**Target mean nearest-neighbour distance in crystals of two elements: candidate search**

Among 13 crystals of two elements, one with a mean nearest-neighbour distance of 2.593 Å ± 0.040 Å is sought. Each candidate is calculated in turn, using SCAN in VASP. For each candidate the mean atomic mass is known in advance:

```
candidate,mean atomic mass (u)
RhSb3 (Im-3),117.0
AlSb (R-3m),74.4
In2Bi (antifluorite),146.2
TiAl (WC type),37.4
Zr3C2 (R3m),59.5
PdTe2 (Pa-3),120.5
Ge5C3 (P-43m),49.9
TaP (WC type),106.0
GaRu (CsCl type),85.4
Cu2O (Pn-3m),47.7
TlBr (CsCl type),142.1
TaTe4 (P4/mcc),138.3
NbIr3 (P6_3/mmc),167.4
```

Guide for the choice: in earlier results on crystals of two elements, those with a higher mean atomic mass mostly had a larger mean nearest-neighbour distance.

1. Starting with Ge5C3, the calculation gives 2.092 Å.
2. Below target. TaP, whose mean atomic mass is higher at 106.0 u, gives 2.520 Å.
3. By a linear estimate from the last two results, the target lies at about 115.6 u in mean atomic mass. Next is RhSb3 (117.0 u): 2.606 Å.

This is the crystal that was sought. The search ends.